Which of the crystals of space group R-3m reaches the wanted shear modulus?

Among 10 crystals of space group R-3m, we look for a shear modulus of 47.39 GPa, within 4.00 GPa. One candidate at a time, PET-OMat-S calculations in UPET give the shear modulus. The following table gives the volume per atom of the candidates, taken from earlier calculations.

| candidate | volume per atom (Å³) |
|---|---|
| CoNiRu2 | 12.437 |
| InCuTe2 | 25.223 |
| SnSb2Te2Se2 | 28.994 |
| Fe6CuSn4 | 15.820 |
| Co3Rh | 11.904 |
| Fe4CoNi2 | 11.440 |
| TaNb3C4 | 11.380 |
| TiPtSi4 | 16.198 |
| SnPbTe2 | 34.225 |
| NiPdGe4 | 17.172 |

Earlier results for crystals of space group R-3m show that those with a larger volume per atom mostly have a lower shear modulus. We use this to guide the choice.

For InCuTe2, the first candidate, we get 18.79 GPa.

Too low, so we pick NiPdGe4, with a smaller volume per atom of 17.172 Å³, and get 25.15 GPa.

The value falls short, and CoNiRu2 (volume per atom 12.437 Å³, which is smaller) comes next, giving 126.64 GPa.

A straight line through the last two results puts the target at a volume per atom of about 16.134 Å³. Of the crystals left, TiPtSi4 comes nearest, with 16.198 Å³. It gives 48.49 GPa.

The search therefore ends with this crystal as the one we are looking for.